Among 11 films that contain copper, one with a surface energy of 1.704 J/m² (tolerance 0.030 J/m²) is sought. The surface energy is calculated candidate by candidate using PET-MAD-S 1.6+D3(BJ) in UPET. The mean nearest-neighbour distance of each candidate, known from earlier calculations, is listed below.

| candidate | crystal structure | film | mean nearest-neighbour distance (Å) |
|---|---|---|---|
| CuAgBrCl(11-20) | P3m1 | 4.0 Å | 2.3238 |
| CuI(110) | zinc blende | 6.3 Å | 2.5323 |
| AlCuS2(110) | I-42d | 9.4 Å | 2.2205 |
| GaCuS2(110) | I-42d | 9.5 Å | 2.2374 |
| CuInS2(110) | I-42d | 7.9 Å | 2.2906 |
| InCuSe2(110) | I-42d | 6.2 Å | 2.4066 |
| Cu2SiS3(100) | Cmc2_1 | 5.4 Å | 2.1543 |
| InCuO2(10-10) | R-3m | 6.8 Å | 1.8697 |
| AlCuTe2(11-20) | P3m1 | 8.5 Å | 2.5649 |
| GaCuSe2(110) | I-42d | 4.0 Å | 2.3341 |
| GaCu2BSe4(100) | I-4 | 10.8 Å | 2.1611 |

Among films that contain copper, a larger mean nearest-neighbour distance has mostly gone with a lower surface energy in earlier results. The search uses this to pick the next candidate.

The search starts with InCuSe2(110), which gives 0.553 J/m².

Too low, so InCuO2(10-10) is chosen next for its smaller mean nearest-neighbour distance of 1.8697 Å. Its result is 1.706 J/m².

The search is complete after two runs, as this is the crystal sought.